This section searches 15 crystals of space group Amm2 for one with a shear modulus of 41.5 GPa to within 2.0 GPa, calculating the shear modulus of each candidate in turn with SevenNet-0 in SevenNet. For each candidate, the volume per atom from earlier calculations is as follows.

| candidate | volume per atom (Å³) |
|---|---|
| SrCaTa2O6 | 12.6 |
| CoNiCu4Sn2 | 13.8 |
| CsRbCu2O4 | 21.7 |
| Ti3NbSi8 | 14.6 |
| ZrHfS3O | 19.8 |
| HfTi2NbPb4O12 | 13.7 |
| BaSrPb2HF7 | 18.1 |
| TaCo5IrMo | 12.3 |
| Cu3Ag3Sn2 | 17.0 |
| Sc3Cd2AgSn3 | 23.0 |
| TiTa2N3 | 10.7 |
| Li2Ga4CuAgS8 | 20.3 |
| Ti3Co2NiGe3 | 13.8 |
| HfTiPb2O6 | 13.9 |
| CoCu2Mo | 12.6 |

Trend for crystals of space group Amm2 from earlier results: larger volume per atom, mostly lower shear modulus. The search follows this trend.

1. Starting with TaCo5IrMo gives 51.5 GPa.
2. Above target, so the next choice is HfTi2NbPb4O12, with a larger volume per atom of 13.7 Å³. It yields 48.7 GPa.
3. From the last two results, a linear estimate places the target at a volume per atom of about 17.3 Å³. The candidate nearest to this is Cu3Ag3Sn2, with a volume per atom of 17.0 Å³. It gives 13.4 GPa.
4. A straight line through the last two results puts the target at a volume per atom of about 14.4 Å³. Of the remaining candidates, Ti3NbSi8 comes nearest (14.6 Å³). It gives 42.9 GPa.

This meets the target within the tolerance, and the search among the crystals ends here.